The question is which of 13 crystals that contain tin has a longitudinal speed of sound of 6.0 km/s, within 0.2 km/s. I calculated the longitudinal speed of sound for one candidate at a time, with MACE-MPA-0 in MACE. Here is the volume per atom of each candidate, taken from earlier calculations.

```
candidate    structure  volume per atom (Å³)
SiGe2SnO8         C2/c                 9.937
CsSnPbBr5         Fmmm                37.489
NiAg11Sn3Sb         Pm                19.023
Sn4Se5S3            Cm                26.414
Si4Ge3Sn3         Imm2                25.211
Mg3Sn         P6_3/mmc                22.774
HfSi2SnO8        I-4m2                10.989
SiGe2SnO8         Immm                 9.966
Ge3SnTe4          C2/m                28.401
Ba3Hf2SnO9       P-3m1                14.763
Si4GeSn             Cm                24.739
HfGe2SnO8         C222                12.629
Si5GeSn2            Cm                24.107
```

Earlier results tell us something about crystals that contain tin. When the volume per atom is larger, the longitudinal speed of sound is mostly lower. I relied on that. SiGe2SnO8 (C2/c) came first. Its longitudinal speed of sound is 8.1 km/s. The value is too high. Next came NiAg11Sn3Sb, with a larger volume per atom of 19.023 Å³. That gives 3.1 km/s. The linear estimate from the last two results points to a volume per atom near 13.753 Å³. The closest remaining candidate is Ba3Hf2SnO9, with 14.763 Å³. Its result is 5.9 km/s. Ba3Hf2SnO9 meets the target with 5.9 km/s. That took three runs.